To locate the biaxial strain in the (110) plane at which Mg2ZnCdO4 (P4/mmm) attains a volume per atom of 10.85 Å³ within 0.03 Å³, we performed PBE calculations in SIESTA 5.4.2 at several settings. The setup permits computations at -2, -1, 0, +1 and +2 %, and no further settings are included in the series.

Starting at 0 %, we obtain 11.14 Å³. As the current result is too high and stretching a crystal usually gives it more volume, the search continues on the side this indicates, with -1 %. That run gives 10.98 Å³. A linear estimate based on the two latest runs puts the target near -1.8 %. Running at -2 %, the nearest available setting, we obtain 10.84 Å³. The result therefore agrees with the target of 10.85 Å³ within the tolerance, and no further runs are needed.